**Adjusting strain along [001] under uniaxial stress to reach a target volume per atom for AlGa4InN6 (Cmmm)**

Search over strain along [001] under uniaxial stress for AlGa4InN6 (Cmmm): the volume per atom should come to 10.166 Å³ within 0.006 Å³. Calculations: PET-OMat-S, UPET. Runs are limited to -1.6, -0.8, 0, +0.8 and +1.6 %.

First run at 0 %: 10.192 Å³.

Current value: too high. It is known that stretching a crystal usually gives it more volume. This points to -1.6 % as the next setting, and it gives 10.140 Å³.

On a straight line through the last two runs, the target falls at about -0.80 %. The run at -0.8 %, closest to that, gives 10.165 Å³.

That lies close enough to the target of 10.166 Å³, and the search stops here after three runs.